From a set of 9 crystals that contain scandium, a crystal with a band gap of 3.50 eV is sought, with a tolerance of 0.10 eV. The band gap is computed for one candidate at a time using PBEsol in VASP.

The following table gives the formation energy of each candidate, taken from previous calculations.

\begin{tabular}{lr}
\hline
candidate & formation energy (eV/atom) \\
\hline
YScNb2O8 (P2) & -3.225 \\
CsRbScTlCl6 (F-43m) & -1.901 \\
Na3Sc2InS6 (C2/m) & -1.473 \\
MgSc4ZnO8 (F-43m) & -3.192 \\
Sc2AgAsSe2 (I-4m2) & -0.887 \\
Sc2ZrAs2SeS (Pmm2) & -1.320 \\
Sc3AlO6 (R32) & -3.469 \\
ScPb2SbO6 (Fm-3m) & -1.973 \\
Y2ScTl9 (P-3m1) & -0.259 \\
\hline
\end{tabular}

In earlier results for crystals that contain scandium, those with a higher formation energy have mostly shown a smaller band gap. The search makes use of this relation when selecting candidates. The search begins with Na3Sc2InS6. Its band gap is calculated to be 1.61 eV. Since the result falls short of the target, the next candidate should have a lower formation energy. MgSc4ZnO8, at -3.192 eV/atom, is selected and yields 3.54 eV. This crystal meets the criterion, and no further candidates need to be examined.